### Selecting a crystal with a target band gap on the k-point mesh from crystals of space group Imma

This section seeks, among 12 crystals of space group Imma, a crystal whose band gap on the k-point mesh equals 1.42 eV to within 0.09 eV, with each candidate calculated in turn using PBE+U as implemented in VASP. Zero stands for any gap under 0.1 eV. As a starting point, the table below collects the formation energy of each candidate, as obtained in earlier calculations.

| candidate | formation energy (eV/atom) |
|---|---|
| CsVWO6 | -2.33 |
| K2Mn2F7 | -3.00 |
| GdCo3Si2 | -0.69 |
| MnCo3Ge2O8 | -1.76 |
| LiMn2HgF7 | -2.59 |
| RbVZnF6 | -3.03 |
| CoAg2PdF7 | -1.69 |
| Li2FeCuF7 | -2.55 |
| K2MnFeF7 | -2.96 |
| RbVPtF6 | -2.46 |
| KCrFeF6 | -2.94 |
| Li2MnAlF7 | -3.31 |

Among crystals of space group Imma, a higher formation energy has mostly gone together with a smaller band gap on the k-point mesh in earlier results, which provides a guide for the search.

1. The first crystal calculated is LiMn2HgF7, which gives 0.49 eV.
2. The result lies below the target, so the next candidate should have a lower formation energy. This is RbVZnF6, whose formation energy is -3.03 eV/atom, and it yields 2.34 eV.
3. A linear estimate based on the last two results suggests a formation energy of about -2.81 eV/atom. Of the remaining crystals, KCrFeF6 (-2.94 eV/atom) lies nearest to this, and its result is 2.31 eV.

After three runs, the search ends without a match. Taken together with the rule that guided the selection, the results so far place the wanted crystal at a formation energy between -2.94 eV/atom and -2.59 eV/atom, yet none of the candidates still untried falls within that interval. The closest result obtained was that of KCrFeF6, at 2.31 eV.